At which pressure does the lattice parameter a of Sc2TiPbO6 (R32) reach 5.54 Å, within 0.01 Å? We answer this with rVV10 calculations in Quantum ESPRESSO 7.5. Only the settings 0, 3, 6 and 9 GPa are available for runs.

The search begins at 0 GPa, with a result of 5.62 Å. So far the result is too high. It is known that pressure usually shortens the lattice parameters, so 3 GPa is the next setting to try. It gives 5.59 Å. From a linear estimate the target lies at about 8.0 GPa. Running at the nearest setting, 9 GPa, yields 5.54 Å. With this result inside the tolerance, the search is complete.